We search 8 crystals that contain aluminium for a minimum direct gap of 1.7 eV, allowing a deviation of 0.1 eV. The calculations, one candidate at a time, use r2SCAN in VASP. Before these calculations, all structures were relaxed with a different method, PBE. Below you find the mean atomic mass of each candidate, taken as known before the search starts.

```
candidate    structure  mean atomic mass (u)
AlInO3             R3m                    38
ScAlGaInO6          R3                    35
AlGa2SbAs2       I-4m2                    73
LuSc3AlN5          R3m                    41
Sc3AlO6             R3                    26
AlGa6Sb7           R3m                    93
AlIn5N6           P31m                    57
Al8Sb3As2P3       P3m1                    51
```

The choice of candidates is guided by earlier results for crystals that contain aluminium, in which a higher mean atomic mass mostly comes with a smaller minimum direct gap.

Our first choice is AlIn5N6. Its minimum direct gap is 0.5 eV.

The result lies below the target. Following the rule of thumb, we pick a crystal whose mean atomic mass is lower, namely LuSc3AlN5 (41 u), and obtain 1.7 eV.

The search among the crystals is complete, since this one meets the target of 1.7 eV.